Among 11 crystals of two elements, a crystal is sought whose density is 7.67 g/cm³, to within 0.50 g/cm³. For this purpose the density is calculated candidate by candidate with LDA using VASP 6.6.1.

The mean atomic mass of each candidate is already known and is listed in the table below.

\begin{tabular}{lr}
\hline
candidate & mean atomic mass (u) \\
\hline
Mo2C (P-31m) & 67.97 \\
TaCu5 (R-3c) & 83.11 \\
Li3Sb (Fm-3m) & 35.65 \\
ZrCu (CsCl type) & 77.39 \\
AgPt3 (Cu3Au type) & 173.28 \\
Bi2O3 (Pn-3m) & 93.19 \\
HfZn3 (Cu3Au type) & 93.66 \\
HfSi2 (Immm) & 78.22 \\
MgAg (CsCl type) & 66.09 \\
Zr2Si (I4/mcm) & 70.18 \\
CuPt2 (I4/mmm) & 151.24 \\
\hline
\end{tabular}

In earlier results for crystals of two elements, the density mostly rises with the mean atomic mass, a higher mean atomic mass going with a higher density. This trend guides the selection.

1. The first candidate is MgAg, for which a density of 6.46 g/cm³ is obtained.
2. The value is too low. The next candidate is therefore ZrCu, whose mean atomic mass is higher, at 77.39 u, and for which 7.87 g/cm³ is obtained.

This crystal is therefore the one that was sought, and the search ends.